The objective was an effective electron mass of 0.086 mₑ (tolerance 0.006 mₑ) for Al3In2P5 (Imm2), adjusted through the share of P replaced by As. Runs were done in SIESTA with PBE+D3. All calculations used structures previously relaxed at the PBEsol level. Runs were restricted to 40, 60, 80 and 100 %.

The first run, at 60 %, gave 0.334 mₑ. This was too high. With only one run, the direction was not yet known, so a second run was made at 40 %. It gave 0.339 mₑ.

The last step went the wrong way, so the next run was at 80 %, on the other side. It gave 0.088 mₑ. This was within the tolerance, and the search ended after three runs.